I am searching for the share of Ti replaced by Hf that brings the lattice parameter a of TiO2 (P4_2/mnm) to 4.65 Å, within 0.01 Å. Each run is a PBE calculation in VASP 6.6.1. My runs have to be done at one of 0, 25, 50, 75 and 100 %.

Run 1 at 25 %: 4.70 Å. Above target. One run is not enough to choose a direction, so next is 50 %, giving 4.76 Å. By a straight line through the last two results, the target lies at about 4 %. I ran the nearest setting, 0 %, and got 4.65 Å. This is within tolerance, so the search ends after three runs.